## Searching crystals that contain barium for a target mean nearest-neighbour distance

I looked for a crystal among 11 crystals that contain barium with a mean nearest-neighbour distance of 2.196 Å, give or take 0.009 Å. Each candidate was calculated in turn with MACE-MPA-0+D3(BJ) in MACE 0.3.16. I had the mean atomic mass for every candidate beforehand. Here it is:

| candidate | mean atomic mass (u) |
|---|---|
| BaSr3O8 (Immm) | 44.0 |
| BaSrZr2O6 (Pmm2) | 50.3 |
| BaTi2PbO6 (Amm2) | 53.6 |
| Ba2SrZrTi2O9 (P-3m1) | 46.2 |
| Ba4Te3Se (Pm-3m) | 126.4 |
| Ba2LaSbO6 (Fm-3m) | 63.1 |
| Ba2LaSbO6 (C2/m) | 63.1 |
| BaSrMn2O6 (P-6m2) | 43.1 |
| BaCaHf2O6 (P4/mmm) | 63.0 |
| BaHf2PbO6 (P4/mmm) | 79.8 |
| Ba2TaBiO6 (P2_1/c) | 76.1 |

Earlier results for crystals that contain barium show that those with a higher mean atomic mass mostly have a larger mean nearest-neighbour distance. I used this to guide the choice.

The first candidate is BaHf2PbO6, and its mean nearest-neighbour distance comes out as 2.248 Å. Since the result is above the target, I picked Ba2TaBiO6, with a lower mean atomic mass of 76.1 u. Its result is 2.204 Å. That is close enough to 2.196 Å, so the search ends with this crystal.